Search over share of Al replaced by Sc for a prescribed mean nearest-neighbour distance of GaAlAs2 (P3m1)

At which share of Al replaced by Sc does GaAlAs2 (P3m1) attain a mean nearest-neighbour distance of 2.4522 Å, within a tolerance of 0.0020 Å? Calculations with PBEsol in the unnamed plane-wave code are used to answer this. Runs can be carried out at 0, 33.3, 66.7 and 100 % only.

At 100 %, the starting point, the calculation returns 2.4994 Å. At the extreme setting used first, the computed value is too high. The remaining settings lie on a single side, and 33.3 % is taken next. It gives 2.4642 Å. A straight line through the last two runs reaches the target at about 11 %. The nearest available setting is 0 %, which gives 2.4509 Å. This value agrees with the target of 2.4522 Å within the tolerance, so no further run is required.